We want the biaxial strain in the (010) plane at which GaFe4Os2Sn (Amm2) has a maximum atomic spin moment of 2.161 μB, give or take 0.010 μB, and find it with LDA in GPAW. For the structures, we used geometries relaxed with PBEsol. The runs are restricted to -2.4, -1.2, 0, +1.2 and +2.4 %. No other settings can be used.

At 0 %, the first value obtained is 2.033 μB. That is too low, and a single run does not show which way to go, so a second run is made at -2.4 %. It gives 1.918 μB. A linear estimate from the last two runs gives about +2.7 %. The nearest setting we can use is +2.4 %, and it yields 2.168 μB. That is within the tolerance, and the search is complete.